At which strain along [0001] under uniaxial stress does the volume per atom of Co2NiSi6 (P-3m1) reach 13.11 Å³, within 0.02 Å³? To answer this I ran calculations with PBE in VASP. Please keep in mind that the runs are restricted to -2.4, -1.2, 0, +1.2 and +2.4 %.

The calculation at 0 %, the first of the series, gave 12.93 Å³.

It is known that stretching a crystal usually gives it more volume. As the value was too low, the next run used +1.2 %, and the result was 13.02 Å³.

Drawing a straight line through the last two results, one arrives at about +2.4 %. The closest setting available is +2.4 %, and it gave 13.11 Å³.

With this result the target is met within the tolerance, after three runs.